## Searching films with (100) faces that contain oxygen for a target ionisation energy

The goal is an ionisation energy of 6.971 eV, within 0.100 eV, found among 9 films with (100) faces that contain oxygen. The ionisation energy of each candidate is calculated in turn with r2SCAN in the unnamed code. Before the calculations, each structure was relaxed with PBE. Earlier calculations give the band gap for each candidate:

| candidate | crystal structure | film | band gap (eV) |
|---|---|---|---|
| Sr4As2O(100) | I4/mmm | 9.7 Å | 0.74 |
| TiVO4(100) | I-4m2 | 3.8 Å | 0.31 |
| Sr2ZrHfO6(100) | I4/m | 8.7 Å | 4.13 |
| TiWO5(100) | Pmn2_1 | 9.5 Å | 1.52 |
| HfWO4(100) | Pmn2_1 | 6.1 Å | 0.35 |
| KLaHf2O6(100) | Imm2 | 11.7 Å | 4.21 |
| SrCaTi2O6(100) | I-42m | 10.9 Å | 2.97 |
| MgCoO2(100) | Pmn2_1 | 8.2 Å | 0.88 |
| MgZn3Cd2O6(100) | C2 | 10.1 Å | 1.35 |

In earlier results for films with (100) faces that contain oxygen, the ionisation energy was mostly higher where the band gap was larger. This helps decide which candidate to try. The first candidate is TiVO4(100). Its ionisation energy comes out at 5.028 eV. That is too low, so next is a crystal with a larger band gap. This is TiWO5(100), at 1.52 eV, and it gives 6.908 eV. Found it after two runs. The search ends.